Our goal is a minimum direct gap of 0.824 eV, within 0.020 eV, among 9 crystals that contain tungsten. We compute the minimum direct gap of one candidate after another with PBEsol in GPAW 26.7.0. All structures here are relaxed beforehand with rev-vdW-DF2. Below we list the mean atomic mass of the candidates, known beforehand.

<table>
<tr><th>candidate</th><th>structure</th><th>mean atomic mass (u)</th></tr>
<tr><td>WMo3Te2Se6</td><td>P3m1</td><td>100</td></tr>
<tr><td>WMoTe3S</td><td>P3m1</td><td>116</td></tr>
<tr><td>W2Mo2Te7Se</td><td>P3m1</td><td>128</td></tr>
<tr><td>WMoSe4</td><td>P-3m1</td><td>99</td></tr>
<tr><td>WTeS</td><td>Pm</td><td>114</td></tr>
<tr><td>WMoSe4</td><td>P-6m2</td><td>99</td></tr>
<tr><td>WMoTe4</td><td>C2/m</td><td>132</td></tr>
<tr><td>WMoTe4</td><td>Pmma</td><td>132</td></tr>
<tr><td>WMoTe3Se</td><td>C2/m</td><td>124</td></tr>
</table>

Among crystals that contain tungsten, a higher mean atomic mass mostly goes with a smaller minimum direct gap, according to earlier results. This guides our next pick.

First we calculate WMoTe4 (Pmma), which gives a minimum direct gap of 0.792 eV. Since the value lies below the target, we move to a lower mean atomic mass and take WMoTe3Se, at 124 u. It yields 0.960 eV. That is too high, so we turn to a crystal with a higher mean atomic mass: W2Mo2Te7Se, with 128 u. It gives 0.818 eV. With this crystal the search is complete after three runs, since it is the one we are looking for.